### Finding a crystal with a set lattice parameter b among crystals of space group P2/m that contain sulfur

This search covers 8 crystals of space group P2/m that contain sulfur. It looks for a lattice parameter b of 3.51 Å, within 0.03 Å. Each run is an optB88-vdW calculation in SIESTA 5.4.2 for a single candidate. The following table gives each candidate with its mean atomic mass, known beforehand.

```
candidate  mean atomic mass (u)
Bi2SeS2                  112.21
TiSeS                     52.97
ZrSeS                     67.42
HfSeS                     96.51
HfSnS4                    70.91
WSnSe2S2                  87.44
ReSnS4                    72.19
Pb4TeSeS2                137.44
```

Guide for the search: earlier results for crystals of space group P2/m that contain sulfur. In these, the lattice parameter b is mostly larger where the mean atomic mass is higher.

The first calculation is for Bi2SeS2. The result is 4.13 Å. Too high. The next pick is ZrSeS, whose mean atomic mass is lower, at 67.42 u. It gives 3.73 Å. The value lies above the target. So the next candidate should have a lower mean atomic mass. TiSeS is chosen, at 52.97 u. Its result is 3.48 Å. This is the crystal looked for. The search concludes.